**The minimum direct gap of crystals that contain silicon: a screening for a target value**

The search covers 10 crystals that contain silicon. The target is a minimum direct gap of 4.692 eV with a tolerance of 0.200 eV, and each candidate is calculated singly with SCAN in VASP. The crystal structures were relaxed beforehand with r2SCAN. The mean atomic mass is already known for every candidate. The table below lists it.

```
candidate  structure  mean atomic mass (u)
Si4Sn          I-4m2                    46
SiGeO4         P-3m1                    27
Si3GeO8         P312                    24
Zr3SiO8         Amm2                    36
SiGeSnO6          Cc                    35
Si4Ge          I-4m2                    37
HgSiH2O4      Pmc2_1                    37
HfSi2C3        I-4m2                    45
Al2SiGeO7         Cm                    24
SiGeO4          Pnc2                    27
```

Earlier results for crystals that contain silicon show that the mean atomic mass and the minimum direct gap mostly move in opposite directions. This trend guides the choice of candidates.

For the first candidate, SiGeSnO6, the minimum direct gap is 3.370 eV. The value falls short of the target, so the search moves to a lower mean atomic mass. The next candidate, SiGeO4 (P-3m1), has 27 u. It yields 4.673 eV. It meets the target of 4.692 eV within the tolerance. The search ends after two runs.